**Biaxial strain in the (10-10) plane required for a target volume per atom in Sc2Al (P6_3/mmc)**

For Sc2Al (P6_3/mmc), the biaxial strain in the (10-10) plane giving a volume per atom of 21.603 Å³, within 0.020 Å³, was sought. The runs used r2SCAN in VASP. Runs were available for -0.5, 0, +0.5 and +1 %, and only for these.

The first run, at 0 %, gave 21.301 Å³.

The value so far was too low. Because stretching a crystal usually gives it more volume, the next run used +1 %, which gave 21.595 Å³. Since this met the target within the tolerance, the search was complete after two runs.